### A target interlayer binding energy among sheets that contain tellurium

Suppose we want a crystal with an interlayer binding energy of 0.2164 J/m², give or take 0.0200 J/m², among 15 sheets that contain tellurium. We calculate the interlayer binding energy of the candidates one by one with PBE+D3(BJ), using VASP 6.6.1.

The following table gives, for each candidate, the layer spacing found in earlier calculations.

| candidate | form | layer spacing (Å) |
|---|---|---|
| BiSbTeSe2 | parallel, Se over Sb | 10.019 |
| WTeS | parallel, S over W | 6.432 |
| GaInTeSe | turned 180°, Te over Se | 9.085 |
| TiTe2 | parallel, Te over Ti | 6.770 |
| Pt2TeS | turned 180°, S over Pt | 6.594 |
| WTeSe | parallel, Se over a hollow | 6.688 |
| MoTeSe | turned 180°, Te over Se | 7.256 |
| Ce2TeI2 | parallel, I over Ce | 10.964 |
| ScInTe2S | turned 180°, S over In | 9.607 |
| PtTeSe | parallel, Te over Se | 6.328 |
| HfTeS | parallel, S over Te | 7.102 |
| MoTe2 | turned 180°, Te over Mo | 6.855 |
| ZrTe2 | parallel, Te over a deeper Te | 6.603 |
| Sb2Te2Se | turned 180°, Te over Se | 10.909 |
| Bi2TeSe2 | turned 180°, Se over Se | 10.847 |

For sheets that contain tellurium, earlier results show that the layer spacing and the interlayer binding energy mostly move in opposite directions, so that a larger layer spacing goes with a lower interlayer binding energy. We used this trend to pick the next candidate.

The calculation for WTeS, the first candidate, gives 0.5987 J/m². That is too high. The next candidate should have a larger layer spacing, so we choose BiSbTeSe2, with 10.019 Å, and obtain 0.3444 J/m². The result is above the target. Following the rule of thumb, we turn to a larger layer spacing and try Sb2Te2Se (10.909 Å), which gives 0.2356 J/m². With this result the crystal meets the requirement, and the search stops.